Crystals of space group P3m1 that contain phosphorus: search by band gap

Target: a band gap of 0.32 eV ± 0.06 eV, among 9 crystals of space group P3m1 that contain phosphorus. Each band gap is calculated individually with PW91 in FLEUR. All calculations start from structures relaxed with PBE.

The candidates and their known mean atomic masses are listed here.

| candidate | mean atomic mass (u) |
|---|---|
| AlGa2AsP2 | 50.5 |
| Al2AsP | 40.0 |
| GaAlP2 | 39.7 |
| K2Pb2SbP | 107.6 |
| GaInP2 | 61.6 |
| In2AsP | 83.9 |
| AlSb2AsP2 | 67.9 |
| AlInSbP | 73.6 |
| AlGa2As2P | 57.9 |

For crystals of space group P3m1 that contain phosphorus, earlier results link a higher mean atomic mass to a smaller band gap in most cases. This trend guides which candidate is tried next. The search begins with AlGa2AsP2, whose band gap is 1.13 eV. Above the target, so the search turns to a higher mean atomic mass. AlInSbP, at 73.6 u, yields 0.00 eV. A linear estimate from the last two results points to a mean atomic mass near 67.1 u. The closest remaining candidate is AlSb2AsP2, at 67.9 u, with a result of 0.30 eV. It is the crystal that was looked for, found after three runs.